I went looking among 9 crystals that contain manganese for one with a Young's modulus of 291.16 GPa (tolerance 10.00 GPa), running Quantum ESPRESSO 7.5 with PBEsol on one candidate after another. Here is the formation energy for each candidate, taken from earlier calculations:

| candidate | structure | formation energy (eV/atom) |
|---|---|---|
| Mn2SeO | P-4m2 | -0.898 |
| MgMnTeSe | Pmm2 | -0.525 |
| HfMn | CsCl type | -0.144 |
| MnCo2Si | Heusler | -0.452 |
| MnZnCl2F2 | Cmmm | -1.635 |
| Ba2TiMnO6 | Fm-3m | -2.764 |
| MnSi | CsCl type | -0.453 |
| Cs2MnF6 | Fm-3m | -2.749 |
| Mn3InC | Pm-3m | -0.047 |

I chose with one rule in mind: for crystals that contain manganese, earlier results show the formation energy and the Young's modulus mostly rise together, so a higher formation energy points to a higher Young's modulus.

The first candidate was MnZnCl2F2. Its Young's modulus is 70.43 GPa.

As the last result was too low, the search moved to a higher formation energy and took Mn3InC (-0.047 eV/atom), giving 295.15 GPa.

So this is the crystal I was looking for, and I stopped after two runs.